Searching crystals of three elements for a chosen maximum zone-centre phonon frequency without LO shift

Here the question is which of 14 crystals of three elements reaches a maximum zone-centre phonon frequency without LO shift of 593 cm⁻¹, within 20 cm⁻¹. We answer it by calculating one candidate after another with vdW-DF-cx in SIESTA.

Earlier calculations supply the mean nearest-neighbour distance for all candidates, and the table below lists them.

| candidate | structure | mean nearest-neighbour distance (Å) |
|---|---|---|
| ZrHfSe4 | C2/m | 2.677 |
| Zn2BrN | P3m1 | 2.092 |
| KMgCl3 | cubic perovskite | 2.709 |
| LiTaO3 | R-3 | 1.956 |
| InCuO2 | P6_3/mmc | 1.933 |
| Li2CuAs | Heusler | 2.600 |
| MgCuO2 | P4/mmm | 2.007 |
| LiLuCu2 | Heusler | 2.761 |
| GePbO2 | P4/nmm | 2.199 |
| In2SbAs | P-4m2 | 2.724 |
| InAlSb2 | R3m | 2.726 |
| In2SbP | P-4m2 | 2.670 |
| HfSiTe | P4/nmm | 2.766 |
| ZnSnTe2 | P4mm | 2.864 |

The choice follows a trend from earlier results for crystals of three elements: those with a larger mean nearest-neighbour distance mostly have a lower maximum zone-centre phonon frequency without LO shift. The search starts with InCuO2, whose maximum zone-centre phonon frequency without LO shift comes out at 694 cm⁻¹. That is too high, so the next candidate has a larger mean nearest-neighbour distance: Zn2BrN, at 2.092 Å. It gives 588 cm⁻¹. This matches the target of 593 cm⁻¹, and the search stops after two runs.